Determination of the strain along [111] under uniaxial stress that gave InAs (zinc blende) the wanted uniaxial stress

At which strain along [111] under uniaxial stress does the uniaxial stress of InAs (zinc blende) come to 1.3 GPa, within 0.1 GPa? PET-OMat-S+D3(BJ) calculations in UPET were used to find out. The available runs covered -1.5, -0.75, +0.75 and +1.5 %, and nothing in between or beyond.

At −0.75 %, the initial run yielded −0.7 GPa. Because more stretching needs more tensile stress, and because the value so far was too low, the search continued with +0.75 %. This run gave 0.6 GPa.

A linear estimate from the last two results put the target at about +1.56 %. The run was made at +1.5 %, the closest setting, and gave 1.3 GPa. This satisfied the target value, 1.3 GPa, within the tolerance. The search was stopped after three runs.